**Picking one of the crystals of space group P3m1 by its density**

Our task is to find a crystal. It should have a density of 5.7 g/cm³, within 0.2 g/cm³. The candidates are 9 crystals of space group P3m1, and we calculate them one by one with PBEsol in VASP 6.6.1.

Here are the candidates with their mean atomic mass. These values are known in advance.

| candidate | mean atomic mass (u) |
|---|---|
| Mn2PI | 66.9 |
| Cd2SiGeN4 | 47.7 |
| Ga2InAs2N | 69.7 |
| ZnGeAsP | 61.0 |
| TiCr3Al2C2 | 35.2 |
| VMnPbAs | 97.0 |
| Al3NiPt4 | 115.0 |
| Ga3BSbP3 | 54.3 |
| ScInB2N4 | 29.7 |

Earlier results for crystals of space group P3m1 show a trend. Those with a higher mean atomic mass mostly have a higher density. We use this to guide our choice.

First we calculate VMnPbAs. The result is 9.5 g/cm³. The target is lower than this. We move to a crystal with a lower mean atomic mass. That is ZnGeAsP, at 61.0 u. The result is 4.8 g/cm³. A linear estimate from the last two results places the target near a mean atomic mass of 67.9 u. The closest remaining candidate is Mn2PI, at 66.9 u, giving 4.9 g/cm³. This falls short of the target. Next we look for a higher mean atomic mass. We take Ga2InAs2N, whose mean atomic mass is 69.7 u. It yields 5.7 g/cm³. So this crystal matches the target of 5.7 g/cm³. We can stop the search now.